Matching a wanted band gap among crystals of four elements

Which of 12 crystals of four elements has a band gap of 2.64 eV, to within 0.20 eV? We calculate the band gap with DD-r2SCANH in the unnamed code, one candidate at a time. We did not relax the structures with the same method: that step had already been done with HSE06. We start from the mean atomic mass of the candidates, known in advance and given in the following table.

```
candidate            mean atomic mass (u)
MgZrTiO5 (Cmc2_1)                   30.42
YSc2Cu3O6 (C2/m)                    38.79
Ba2HfSe2S2 (I4/mmm)                 96.46
Lu2VBiO8 (I-4)                      61.49
Al2GaAg3S6 (P31m)                   53.30
Cd2Sn2AsP3 (C2)                     78.76
Li2InBS4 (I-4)                      33.47
LiAgB2Te4 (I-4)                     80.85
Mg2Zr3TiO10 (Cm)                    33.13
Mg2ZrTi3O10 (Cm)                    27.71
LaLuGa2O6 (R32)                     54.93
Ti4PdPt3Ge4 (P-43m)                 97.80
```

Earlier results for crystals of four elements show that those with a higher mean atomic mass mostly have a smaller band gap. We use this to guide the choice. Starting with LiAgB2Te4, we obtain 2.25 eV. Since we are below the target, we choose a crystal with a lower mean atomic mass. Cd2Sn2AsP3, at 78.76 u, gives 0.96 eV. For Cd2Sn2AsP3, the result went the wrong way despite the rule of thumb. Clearly the mean atomic mass does not decide everything, and the search goes on. We fall short of the target, so the next candidate is Al2GaAg3S6, with a lower mean atomic mass of 53.30 u. Its result is 2.71 eV. This crystal meets the requirement, which completes the search.